Selecting a crystal by formation energy from crystals of space group Amm2 that contain nitrogen

To find which of 9 crystals of space group Amm2 that contain nitrogen has a formation energy of 0.754 eV/atom within 0.040 eV/atom, I calculated the candidates one by one using Quantum ESPRESSO at the rev-vdW-DF2 level. Below, each candidate is listed with its mean atomic mass, which is already known.

```
candidate  mean atomic mass (u)
AlB5N6                       14
InB2N3                       30
InB7N8                       19
HgAsI2N                     109
MoSiH4N2                     20
BSbN2                        40
GaB2N3                       22
CuAgGe4N6                    45
Al2B4SbN5                    24
```

For crystals of space group Amm2 that contain nitrogen, earlier results indicate that the formation energy is mostly higher where the mean atomic mass is higher. I chose the candidates accordingly. A first calculation for Al2B4SbN5 gave -0.430 eV/atom. This is too low, so I turned to a crystal with a higher mean atomic mass: CuAgGe4N6, whose mean atomic mass is 45 u. It gave 0.776 eV/atom. This crystal is the one that was sought, and the search ended after two runs.